Worked exercise: finding the share of S replaced by Se that gives PbSnS2 (Pmm2) a chosen mean nearest-neighbour distance

The mean nearest-neighbour distance of PbSnS2 (Pmm2) depends on the share of S replaced by Se. We look for the share of S replaced by Se at which it equals 2.8197 Å, within 0.0020 Å. All runs use LDA in GPAW. Only the settings 0, 25, 50, 75 and 100 % are available for the calculations.

Start with a run at 75 %. This gives 2.9309 Å. The result is above the target. To learn which way the value moves, we run at 25 %. This gives 2.8258 Å. The last step went the right way, but not far enough. We continue to 0 %. This gives 2.8196 Å. This is within the tolerance. The search ends here. A finer estimate by interpolation puts exactly 2.8197 Å at about 0.4 %.